This search covers 15 crystals that contain tungsten and looks for a longitudinal speed of sound of 5.93 km/s within 0.09 km/s, using SevenNet-0 as implemented in SevenNet 0.13.0 for one candidate after another. Below is the mean atomic mass of each candidate, known before the search starts.

```
candidate         mean atomic mass (u)
V2CrWN4 (P-3m1)                   49.2
NiPt2W (P4/mmm)                  158.2
ZrHfW2N4 (P-3m1)                  86.7
Sr2WTeO8 (I-4)                    51.2
Ti4W2CN (P-3m1)                   73.1
NbWC (P4/nmm)                     96.3
CrW2MoN4 (P-3m1)                  71.5
Ta5RuW4 (P4/mmm)                 174.1
NbWMo2 (Heusler)                 117.2
HfVW2N2 (P4mm)                   104.2
Nb4WMo5 (P4/mmm)                 103.5
VWN2 (Imm2)                       65.7
W3Mo2Si10 (C2/m)                  68.3
TaWMoAs3 (P3m1)                  114.3
W2MoSi6 (Immm)                    70.2
```

A useful guide for crystals that contain tungsten: in earlier results, a higher mean atomic mass mostly came with a lower longitudinal speed of sound. We choose candidates with this in mind. We begin with Nb4WMo5 and obtain 5.13 km/s. Since we fell short, we look for a lower mean atomic mass. W3Mo2Si10, at 68.3 u, gives 5.96 km/s. This is within the tolerance, so the search ends with this crystal after two runs.